For Al2SbAs (P-4m2), the question was which biaxial strain in the (001) plane would bring the volume per atom to 27.724 Å³, within 0.040 Å³. Runs with SevenNet-l3i5 in SevenNet were made to settle it. Only 0, +1, +2 and +3 % were open to calculation, so the answer had to be chosen from among these values.

A first run was made at +1 %. It gave 27.473 Å³. At this stage the value was too low. It is known that stretching a crystal usually gives it more volume. The search therefore continued with +3 %, and the result was 27.940 Å³. The linear estimate from the last two runs was about +2.1 %. The closest setting available was +2 %, and it gave 27.711 Å³. The value was within the tolerance of the target, which ended the search.